Choice of the biaxial strain in the (001) plane for a given density of states near the Fermi level of TaNbRu2 (P4/mmm)

We search for the biaxial strain in the (001) plane that brings the density of states near the Fermi level of TaNbRu2 (P4/mmm) to 0.871 states/eV per atom ± 0.006 states/eV per atom. All runs use PBEsol+SOC in VASP 6.6.1. Before these calculations, all structures had been relaxed with PBEsol. The choice of setting is limited to 0, +0.75, +1.5 and +2.25 %.

The first run, at +2.25 %, gives 0.991 states/eV per atom.

The first run was at an end of the available range, and the result came out too high. This leaves settings on one side only. The next choice is +0.75 %, which gives 0.886 states/eV per atom.

We go further in the same direction, to 0 %. The result is 0.871 states/eV per atom.

This lies within the tolerance. The search stops here, after three runs.